At which strain along [001] under uniaxial stress does the transverse strain of TiRuO4 (P-42_1m) come to 0.31 %, within 0.04 %? I settle this with SevenNet-0 calculations in SevenNet. I can run the calculations only at the following settings: -1, -0.5, +0.5 and +1 %.

I begin with a run at +0.5 % and obtain −0.22 %. So far the value is too low. It is known that a crystal that is stretched in one direction usually shrinks across it. I therefore choose −0.5 % as the next setting and obtain 0.20 %. I continue further in the same direction, to −1 %. The result is 0.41 %. The search ends without a match. Neighbouring settings −1 % and −0.5 % bracket the target of 0.31 %, yet both results stay outside the tolerance. I record −1 % as the closest, with 0.41 %, and note that linear interpolation puts the target at about −0.76 %.